Target: a maximum zone-centre phonon frequency without LO shift of 738 cm⁻¹ within 20 cm⁻¹, among 10 crystals that contain aluminium. Each candidate is calculated in turn with PET-MAD-S 1.6 in UPET. The table lists the volume per atom of each candidate, as obtained in earlier calculations.

```
candidate,structure,volume per atom (Å³)
YSc3AlN5,R3m,11.303
AlGa3Bi4,P-43m,32.218
TaAl6W,C2/m,15.198
AlGa3SbP5,R3m,22.116
Ti3Al2W,P4/mmm,16.076
ZnAlGaO4,R3m,10.287
AlIn3As3N,P3m1,23.416
Sc3AlIn2N6,P3m1,14.105
AlGaIn4As6,P3m1,26.553
Al2GaSb2As,I-4m2,27.007
```

For crystals that contain aluminium, earlier results link a larger volume per atom mostly to a lower maximum zone-centre phonon frequency without LO shift. The search uses this to choose candidates.

The first candidate is Ti3Al2W, with a maximum zone-centre phonon frequency without LO shift of 339 cm⁻¹.

Too low, hence a smaller volume per atom. ZnAlGaO4, at 10.287 Å³, gives 750 cm⁻¹.

This crystal meets the target 738 cm⁻¹ within the tolerance and ends the search after two runs.